Candidates from 9 crystals of space group I4_1/amd are calculated one by one with PBEsol in CP2K 2026.2 until one has a formation energy of 0.17 eV/atom within 0.04 eV/atom.

For all candidates, the mean atomic mass is known beforehand and listed below.

| candidate | mean atomic mass (u) |
|---|---|
| TiNbN2 | 42.20 |
| MgMoO4 | 30.71 |
| YPO4 | 30.65 |
| MgFe2O4 | 28.57 |
| NaReO4 | 45.53 |
| HfSiS4 | 55.80 |
| MgCrO4 | 23.38 |
| TaNbN2 | 75.47 |
| NbCu | 78.23 |

Among crystals of space group I4_1/amd, a higher mean atomic mass has mostly gone with a higher formation energy in earlier results. The choice is guided by this. We start with MgMoO4, whose formation energy comes out as -2.17 eV/atom. Since the result is too low, we turn to a higher mean atomic mass and take NbCu (78.23 u). It gives 0.20 eV/atom. This is the crystal sought, and the search ends.